### Screening crystals that contain titanium by maximum zone-centre phonon frequency without LO shift

Which of 8 crystals that contain titanium had a maximum zone-centre phonon frequency without LO shift of 553.6 cm⁻¹, within 10.0 cm⁻¹? We calculated one candidate after another with PET-MAD-S 1.6 in UPET.

Each candidate's mean atomic mass, known beforehand, is listed here.

| candidate | mean atomic mass (u) |
|---|---|
| TiNbRu2 (Heusler) | 85.73 |
| TiNb3WC5 (R3m) | 57.05 |
| Ti2PtIrSi4 (Pm) | 74.42 |
| TiNbSi2 (R-3m) | 49.24 |
| HfTiVN3 (P3m1) | 53.22 |
| Ti2CO2 (I-4m2) | 27.95 |
| TiNb2MoN4 (P-6m2) | 48.21 |
| TiInRu2 (P4/mmm) | 91.21 |

The choice was guided by earlier results for crystals that contain titanium: a higher mean atomic mass mostly went with a lower maximum zone-centre phonon frequency without LO shift. The maximum zone-centre phonon frequency without LO shift of TiNbSi2, the first candidate, was 403.8 cm⁻¹. To bring the value up, we picked Ti2CO2, with a lower mean atomic mass of 27.95 u, and obtained 756.6 cm⁻¹. Too high: the next choice was TiNb2MoN4, whose mean atomic mass was higher at 48.21 u. The result was 605.6 cm⁻¹. The results from three runs and the search rule narrowed the mean atomic mass of the wanted crystal to between 48.21 u and 49.24 u. No untried candidate fell inside those bounds, so the search ended without a find. The closest value obtained was 605.6 cm⁻¹, for TiNb2MoN4.